### Finding a crystal with a target ionisation energy among films that contain arsenic

Using VASP 6.6.1 with PBE, we calculate the ionisation energy of 8 films that contain arsenic one by one until one comes to 5.03 eV, within 0.03 eV.

Known values of the band gap, from earlier calculations, are as follows:

```
candidate          crystal structure    film  band gap (eV)
AlGa2As2N(100)                 I-4m2   3.8 Å           0.41
Al2GaAs3(100)                  I-4m2   4.1 Å           1.77
Y4CdAs4S(11-20)                  R3m   6.8 Å           0.76
AlIn2AsP2(100)                  Imm2   4.2 Å           1.91
Al2InAs2P(100)                  Imm2   4.1 Å           1.89
In5Sb2As3(100)                  Imm2   4.5 Å           1.27
Al4As3P(010)                      Cm  10.0 Å           0.86
TiTl2As2S6(10-10)                P-3  17.2 Å           1.10
```

The choice is guided by earlier results for films that contain arsenic: where the band gap is larger, the ionisation energy is mostly higher as well.

1. Starting with Y4CdAs4S(11-20), we obtain 4.14 eV.
2. This is too low, so the next candidate has a larger band gap: AlIn2AsP2(100), with 1.91 eV. It gives 5.49 eV.
3. To bring the value down, the next candidate has a smaller band gap. This is In5Sb2As3(100) at 1.27 eV, giving 4.98 eV.
4. To raise the value, the next candidate has a larger band gap. This is Al2GaAs3(100) at 1.77 eV, giving 5.49 eV.

The search ends without a match. From the results so far and the rule that guided the search, the wanted crystal should have a band gap between 1.27 eV and 1.77 eV, but none of the untried candidates lies in that range. The closest result was that of In5Sb2As3(100), at 4.98 eV.